Finding the pressure that gives MgZnSi2N4 (Pc) the wanted lattice parameter a

Question: at which pressure does MgZnSi2N4 (Pc) reach a lattice parameter a of 4.988 Å, to within 0.008 Å? The answer comes from PBEsol calculations run in the unnamed code. Keep in mind that results exist only at 0, 5, 10 and 20 GPa.

The first run, at 20 GPa, gives 4.867 Å. The value so far is too low. Since pressure usually shortens the lattice parameters, the next setting to try is 10 GPa, which gives 4.933 Å. The last two points, joined by a straight line, hit the target at about 1.7 GPa. At 0 GPa, the nearest setting on offer, the result is 5.013 Å. A straight line through the last two runs reaches the target at about 3.1 GPa. The nearest available setting is 5 GPa, which gives 4.971 Å. Neither 0 GPa nor 5 GPa gives a result within the tolerance, although the target of 4.988 Å lies between them and no setting sits in between. The best available is 5 GPa, which gives 4.971 Å. Drawing a straight line between the two results, the target would be reached at roughly 3.0 GPa.